At which biaxial strain in the (0001) plane does the volume per atom of WMo3Te7Se (P3m1) come to 24.750 Å³, within 0.060 Å³? This question is addressed by r2SCAN+rVV10 calculations performed with the unnamed plane-wave code. The search is restricted to the discrete settings -1.5, -0.75, 0, +0.75 and +1.5 %.

The search begins at 0 %, where the value is 24.998 Å³. The result to date is too high. It is established that stretching a crystal usually gives it more volume, so the search continues with -0.75 %, for which a value of 24.716 Å³ is obtained. Agreement with 24.750 Å³ is thus achieved within the tolerance, concluding the search after two runs. Interpolation indicates that exactly 24.750 Å³ corresponds to roughly -0.660 %.